For CsAu (CsCl type), the pressure is varied until the volume per atom reaches 30.787 Å³ within 0.500 Å³. Each run is an r2SCAN calculation in GPAW 26.7.0. At present, the runs are limited to 0, 2, 4, 6 and 8 GPa.

At 0 GPa, the starting run gives 39.334 Å³. The value so far is too high. Since pressure lowers the volume per atom, the next run uses 2 GPa, which gives 35.288 Å³. Following a straight line through the last two points, the target should be reached near 4.2 GPa. At 4 GPa, the closest available setting, the result is 32.837 Å³. Drawing a straight line through the last two results puts the target near 5.7 GPa. The closest setting on offer, 6 GPa, gives 31.094 Å³. With the target of 30.787 Å³ met within the tolerance, the search ends.

In the order in which they were made, the runs described above are as follows.

```
pressure (GPa)  volume per atom (Å³)
0                             39.334
2                             35.288
4                             32.837
6                             31.094
```